## Screening crystals that contain hafnium by formation energy

The search covers 13 crystals that contain hafnium. The goal is a formation energy of −0.3772 eV/atom, within 0.0600 eV/atom. Each candidate is calculated in turn with optB86b-vdW in VASP. The candidates and their mean nearest-neighbour distances from earlier calculations are listed in the table.

| candidate | structure | mean nearest-neighbour distance (Å) |
|---|---|---|
| HfSiC2 | P6_3mc | 1.97 |
| ZrHfSi4 | F222 | 2.65 |
| Hf2SiGeO8 | Cmm2 | 1.88 |
| HfNbC2 | P4/mmm | 2.27 |
| HfTi2VN4 | Pmm2 | 2.12 |
| HfTi3Si2Ge2 | Pm | 2.56 |
| HfNbGe2 | P4/mmm | 2.67 |
| Hf2TaC3 | P-3m1 | 2.27 |
| HfNbSi2 | P4/mmm | 2.62 |
| HfZn | CsCl type | 2.84 |
| ZrHfRe2Si2 | Pm | 2.58 |
| Hf2Cu | I4/mmm | 2.82 |
| Hf2GaC | R-3m | 2.43 |

Earlier results on crystals that contain hafnium give a trend. Where the mean nearest-neighbour distance is larger, the formation energy is mostly higher. The choice of candidate follows it. The search starts with ZrHfRe2Si2. The result is −0.7768 eV/atom. That is too low. The next candidate has a larger mean nearest-neighbour distance. It is HfNbGe2, at 2.67 Å, and it gives −0.3518 eV/atom. The target is met by HfNbGe2, with −0.3518 eV/atom, after two runs.